Which of the crystals of space group Pnma reaches the wanted formation energy

The aim is to find, among 15 crystals of space group Pnma, a crystal whose formation energy is −1.466 eV/atom to within 0.100 eV/atom. The formation energy was computed with MACE-MPA-0+D3(BJ) in MACE 0.3.16, one candidate at a time. From earlier calculations, the mean nearest-neighbour distance of each candidate is known. We list these values here.

| candidate | mean nearest-neighbour distance (Å) |
|---|---|
| Sb2Te3 | 2.915 |
| MgGeO3 | 1.930 |
| MgTiN2 | 1.969 |
| TiPtSi | 2.467 |
| Na2S | 2.743 |
| SbSeBr | 2.755 |
| Sb2S3 | 2.542 |
| La3NbO7 | 2.165 |
| PbZrO3 | 2.207 |
| BiClO | 2.453 |
| Zn2BrN | 2.067 |
| CaTiO3 | 2.037 |
| LaInO3 | 2.214 |
| Sb2SeS2 | 2.570 |
| Al2SnO5 | 1.813 |

Earlier results for crystals of space group Pnma show that those with a larger mean nearest-neighbour distance mostly have a higher formation energy. We use this to guide the choice of candidates.

The first candidate is Sb2SeS2, whose formation energy comes out as −0.353 eV/atom. Too high a value calls for a smaller mean nearest-neighbour distance. The next candidate is LaInO3, at 2.214 Å, and it gives −2.771 eV/atom. A linear estimate from the last two results places the target near a mean nearest-neighbour distance of 2.406 Å. The closest remaining candidate is BiClO, at 2.453 Å, which gives −1.461 eV/atom. With this result, the crystal is identified after three runs.